The lattice parameter b of Ga3In2As5 (C2) is to be brought to 5.4712 Å, with a tolerance of 0.0600 Å, by varying the share of As replaced by N. All values are obtained from PBEsol calculations in the unnamed plane-wave code. It is assumed that runs are possible at 0, 40, 60, 80 and 100 % and at no other settings.

A first run is made at 60 %, and a value of 5.1953 Å is obtained. As the result lies too low and one run gives no direction, a second calculation is carried out at 0 %. It yields 5.8314 Å. The linear estimate from the last two runs is about 34 %. Since 40 % is the nearest available setting, it is chosen, and it gives 5.4404 Å. This is within the tolerance, and the search is ended.